This search examines 15 crystals with the hcp structure for a maximum zone-centre phonon frequency without LO shift of 68 cm⁻¹, with a tolerance of 6 cm⁻¹. Each candidate is calculated individually with SevenNet-l3i5, using SevenNet 0.13.0. The mean nearest-neighbour distance of each candidate is known from earlier calculations and is listed below.

```
candidate  mean nearest-neighbour distance (Å)
Co                                       2.466
Ag                                       2.943
Re                                       2.764
Os                                       2.694
Ta                                       2.859
Cu                                       2.553
Nb                                       2.855
Al                                       2.826
Pd                                       2.793
Mg                                       3.177
Ni                                       2.482
Au                                       2.910
Sn                                       3.360
Li                                       3.045
Ti                                       2.869
```

Earlier results for crystals with the hcp structure show that those with a larger mean nearest-neighbour distance mostly have a lower maximum zone-centre phonon frequency without LO shift. This guides the choice of candidates. Cu is calculated first. Its maximum zone-centre phonon frequency without LO shift is 269 cm⁻¹. This is too high, so a crystal with a larger mean nearest-neighbour distance is taken next. The choice is Sn, with a mean nearest-neighbour distance of 3.360 Å, and it gives 72 cm⁻¹. It is thus the crystal that was sought, and the search ends here.